Crystals that contain cadmium screened for a target effective electron mass

One candidate at a time, PBEsol calculations in VASP 6.6.1 are used to find which of 10 crystals that contain cadmium reaches an effective electron mass of 0.123 mₑ, to within 0.010 mₑ.

Earlier calculations give the band gap of all candidates. They are collected in the following table.

| candidate | structure | band gap (eV) |
|---|---|---|
| Cd2Sn3O8 | C2/m | 1.1 |
| ZnCd7S8 | Cm | 1.1 |
| ZnCd4HgS6 | Pm | 0.7 |
| TiCdB2O6 | R-3 | 2.8 |
| Cd4TeSe3 | Cm | 0.3 |
| Mg3CdO4 | P-4m2 | 1.7 |
| Mg2Zn3CdS6 | P3m1 | 1.7 |
| Cd5HgTe6 | Cm | 0.4 |
| Cd3SiO5 | P4/nmm | 1.0 |
| Mg2BeCd2Te5 | R3m | 1.4 |

Previous results show that, for crystals that contain cadmium, the band gaps and effective electron masses mostly rise together: a larger band gap goes with a larger effective electron mass. The choice was made accordingly. Starting with Mg3CdO4, an effective electron mass of 0.305 mₑ is obtained. Since the result is too high, Mg2BeCd2Te5 follows, its band gap being smaller at 1.4 eV. It gives 0.123 mₑ. This matches the target within the tolerance, and the search ends with this crystal.